Determination of the strain along [001] under uniaxial stress that gives NaTaO3 (cubic perovskite) a specified maximum zone-centre phonon frequency without LO shift

The objective is a maximum zone-centre phonon frequency without LO shift of 652 cm⁻¹ for NaTaO3 (cubic perovskite), to within 10 cm⁻¹, by adjusting the strain along [001] under uniaxial stress. Each run is a SevenNet-0+D3(BJ) calculation in SevenNet. Calculations are available only at the following settings: -3, -1.5, 0, +1.5 and +3 %.

The first run, at 0 %, gives 576 cm⁻¹. The result lies below the target. To establish the direction, a second run is carried out at -1.5 %, which yields 628 cm⁻¹. The direction was correct but the step too short. Continuing to -3 % gives 688 cm⁻¹. The neighbouring settings -3 % and -1.5 % give results on either side of 652 cm⁻¹, and both miss the tolerance. The best available setting is therefore -1.5 %, with 628 cm⁻¹. On a straight line between the two results, the target corresponds to about -2.1 %.

All runs discussed in the preceding text are summarized in the table below, in order of execution.

```
strain (%)  max. phonon at Γ, no LO shift (cm⁻¹)
0                                            576
-1.5                                         628
-3                                           688
```